Which of 12 crystals of space group I422 has a bulk modulus of 59 GPa, within 7 GPa? We calculate the bulk modulus for one candidate at a time with MACE-MPA-0 in MACE. Earlier calculations give the formation energy of each candidate, as listed below.

```
candidate  formation energy (eV/atom)
AuRhBi4                       -0.0349
NiAuPb4                        0.0445
LiIn4Cu                       -0.0726
In4NiCu                       -0.0642
Al4CuIr                       -0.4678
Co10B4TeC                     -0.0703
Ta4NiRu                       -0.1995
Zr4CoAg                       -0.0593
In4CuAg                       -0.0043
Zr4CoHg                       -0.0766
Al4CuRu                       -0.3903
MnFeGe4                       -0.0442
```

The choice follows a trend in earlier results for crystals of space group I422: where the formation energy is higher, the bulk modulus is mostly lower.

The search begins with Zr4CoHg. Its bulk modulus comes out at 113 GPa. Since the value is too high, the next choice is NiAuPb4, with a higher formation energy of 0.0445 eV/atom. The calculation returns 59 GPa. The search therefore ends with this crystal as the one sought.